Objective: a minimum direct gap of 2.8 eV ± 0.2 eV among 16 crystals of two elements. Method: HSEsol in VASP, one candidate per run. All structures were first relaxed with r2SCAN and then used as input. For guidance, the mean atomic mass of each candidate is known and tabulated here.

| candidate | structure | mean atomic mass (u) |
|---|---|---|
| BaSe | rock salt | 108.2 |
| NaN3 | R-3m | 16.3 |
| CdSe | wurtzite | 95.7 |
| SiO2 | Fd-3m | 20.0 |
| GeTe | R3m | 100.1 |
| InN | rock salt | 64.4 |
| TiO2 | rutile | 26.6 |
| FeSe2 | Pnnm | 71.3 |
| Si2Ge | P3m1 | 42.9 |
| PtP2 | Pa-3 | 85.7 |
| Rb3Bi | Fm-3m | 116.3 |
| Si5Sn3 | Cmm2 | 62.1 |
| Sc2O3 | P4_2/mcm | 27.6 |
| LaN | rock salt | 76.5 |
| PtAs2 | Pa-3 | 115.0 |
| GaP | zinc blende | 50.3 |

The choice of candidates follows a trend seen earlier for crystals of two elements. Where the mean atomic mass is higher, the minimum direct gap is mostly smaller.

NaN3 is calculated first and gives 5.7 eV. Since the result is above target, InN is chosen for its higher mean atomic mass of 64.4 u. It gives 1.8 eV. A straight line through the two latest points meets the target near a mean atomic mass of 52.1 u, so GaP (50.3 u) is chosen. Result: 2.7 eV. This crystal meets the target, and no further candidates need to be checked.